We run LAMMPS 22 Jul 2025 with MEAM on MnFe2Co4Ni5 (Pmm2) and change the biaxial strain in the (001) plane until the volume per atom lands on 11.382 Å³, within 0.010 Å³. Here the calculations cover -0.8, 0, +0.8 and +1.6 % and no other settings.

We start at 0 % and get 11.234 Å³.

Right now we are too low. Here the physics helps: stretching a crystal usually gives it more volume. That points us to +0.8 %, which gives 11.312 Å³.

A straight line through our last two results says about +1.52 %. We pick +1.6 %, the setting nearest to it, and get 11.387 Å³.

That falls inside the tolerance around the target, and we are done after three runs.